The goal is a minimum direct gap of 3.843 eV, within 0.006 eV, for CsRbSr2I6 (P4/mmm). The setting to adjust is the pressure, and each run uses PBE+D3(BJ) in CP2K 2026.2. The crystal structures were relaxed beforehand with PBEsol, a different method from the one used for these values. For this exercise, the available settings are limited to 0, 1, 2 and 4 GPa.

A first calculation at 0 GPa yields 3.787 eV. Since the starting setting was an extreme one and its result came out too low, the search can only move in one direction. Trying 2 GPa gives 3.875 eV. From a linear estimate based on the last two runs, the target lies near 1.3 GPa. The closest setting we can use is 1 GPa, giving 3.842 eV. That is close enough to 3.843 eV to lie within the tolerance, so the search stops after three runs.